## Search among crystals that contain silicon for a specified volume per atom

The aim is to identify which of 11 crystals that contain silicon has a volume per atom of 7.656 Å³, within 0.200 Å³. The volume per atom is calculated for one candidate at a time with r2SCAN in the unnamed plane-wave code. Known values of the mean atomic mass for all candidates are given in the following table.

| candidate | structure | mean atomic mass (u) |
|---|---|---|
| Hf2SiSnO8 | Immm | 52.6 |
| WMoSiB | P3m1 | 79.7 |
| NbMoSi | P-62m | 72.3 |
| TaSi2Ge2C | P3m1 | 65.7 |
| NiPd2Ir5Si8 | Cm | 91.1 |
| Si2GeSn | P-6m2 | 61.9 |
| TiPdSi2 | Pmc2_1 | 52.6 |
| LaScSi2O7 | C2 | 32.0 |
| TaWSi4 | P4/mmm | 79.5 |
| TiSi4C5 | I-4m2 | 22.0 |
| SiO2 | fluorite | 20.0 |

Earlier results for crystals that contain silicon show that those with a higher mean atomic mass mostly have a larger volume per atom. This is used to guide the choice of candidates. Starting with TiSi4C5, a value of 10.881 Å³ was obtained. Since the value was above the target, SiO2 was tried next, with a lower mean atomic mass of 20.0 u. The result was 7.737 Å³. This is within the tolerance of the target, so this crystal is the one sought, and the search was ended after two runs.